Finding the pressure at which GeBi2Te4 (R-3m) reaches a target lattice parameter c

The lattice parameter c of GeBi2Te4 (R-3m) should come to 40.70 Å, within 0.08 Å. Calculations in VASP with rev-vdW-DF2 show at which pressure this happens. Runs are possible only at 0, 1.5, 3 and 4.5 GPa.

At 0 GPa, the first result is 41.41 Å. The value so far is too high. Since pressure usually shortens the lattice parameters, the next run uses 3 GPa. It gives 40.24 Å. A linear estimate places the target at about 1.8 GPa. Since 1.5 GPa is the nearest available setting, the next run uses it and gives 40.70 Å. The result is close enough to the target of 40.70 Å. The search stops here.